# Finding the strain along [0001] under uniaxial stress that gives Mg4SiGeO8 (P3m1) a target mean nearest-neighbour distance

For Mg4SiGeO8 (P3m1), the strain along [0001] under uniaxial stress is varied until the mean nearest-neighbour distance reaches 1.7963 Å within 0.0006 Å. All runs use r2SCAN in VASP. Runs are available only at the following settings: -1.6, -0.8, 0, +0.8 and +1.6 %.

Starting at 0 %, the run returns 1.8020 Å. The current value is too high. Since stretching a crystal usually moves its atoms apart, the next run uses -1.6 %, which gives 1.7965 Å. This is within the tolerance of the target, and the search ends after two runs.